The question here is at which thickness of a film with (10-10) faces the electron affinity of MgO (wurtzite) reaches 2.381 eV, within 0.009 eV. We answer it with LAK calculations in VASP. We took structures that had already been relaxed with PBEsol. Runs can be done at 5.7, 8.6, 11.4 and 14.3 Å, but not at any setting in between or beyond.

At 5.7 Å, the first result is 2.523 eV. Starting at one end of the range gave a value above what we want. From here the search can only go one way, so we try 8.6 Å. The result is 2.443 eV. The last step went the right way but not far enough, so the next run is at 11.4 Å, further on. It gives 2.383 eV. This result is close enough, so no further runs are needed.

The following table gathers the runs above, listed in the sequence in which they were performed.

```
thickness (Å)	electron affinity (eV)
5.7	2.523
8.6	2.443
11.4	2.383
```